Search over 12 crystals of three elements for a density of 11.29 g/cm³, to within 0.20 g/cm³. Calculations: PBEsol in GPAW, one crystal at a time.

The table gives the mean atomic mass of every candidate, already known before the search.

```
candidate              mean atomic mass (u)
Mg2SbCl (R3m)                            51
IrSbTe (P2_13)                          147
LaCu2Ge2 (I4/mmm)                        82
ZnFeTe2 (P-3m1)                          94
ZnCdTe2 (P4/mmm)                        108
Nb2WMo3 (Cmm2)                          110
FeCoSn2 (P6/mmm)                         88
Zn2SnO3 (I-4m2)                          50
InNiBi (half-Heusler)                   127
AlIn2N3 (Cmc2_1)                         50
NaAuO2 (Cmcm)                            63
Cu5AuSn6 (P-3m1)                        102
```

Past results for crystals of three elements: where the mean atomic mass is higher, the density is mostly higher too. Choosing candidates on that basis.

The first crystal calculated is Cu5AuSn6, giving 8.95 g/cm³. The value is too low, so the next pick has a higher mean atomic mass. InNiBi, with 127 u, gives 10.01 g/cm³. Result below target. Next candidate IrSbTe, whose mean atomic mass of 147 u is higher. It gives 11.25 g/cm³. This is the crystal sought (target 11.29 g/cm³). Search stopped after three runs.